# Pressure needed for TaGaCu4O8 (I-4m2) to reach a target change in volume per atom

The task was to find the pressure at which the change in volume per atom of TaGaCu4O8 (I-4m2) reached -6.11 %, within 0.20 %. This was determined with r2SCAN calculations in the unnamed code. The calculations could be set up at 2, 4, 6 and 8 GPa and at no other settings.

The search started at 8 GPa, which gave -7.56 %.

The initial setting was at one end of the range, and the result was too low. All remaining candidates lay on one side of it. The next run used 6 GPa and gave -6.21 %. The tolerance was met, and the search ended here.